**A search over pressure for a target density of GeSb2Te4 (I-4m2)**

Using LDA in CP2K 2026.2, we look for the pressure at which the density of GeSb2Te4 (I-4m2) comes to 6.51 g/cm³, with a tolerance of 0.01 g/cm³. Only the settings 0, 0.5, 1 and 2 GPa are open to us for calculations.

The first run, at 0.5 GPa, gives 6.49 g/cm³. The current value is too low, and pressure raises the density. The next setting is therefore 1 GPa. It returns 6.55 g/cm³. The search ends here without a setting that works. Between 0.5 GPa and 1 GPa the result crosses 6.51 g/cm³, but both values fall outside the tolerance. Of the two, 0.5 GPa comes closest with 6.49 g/cm³. A straight line between them hits the target at roughly 0.67 GPa.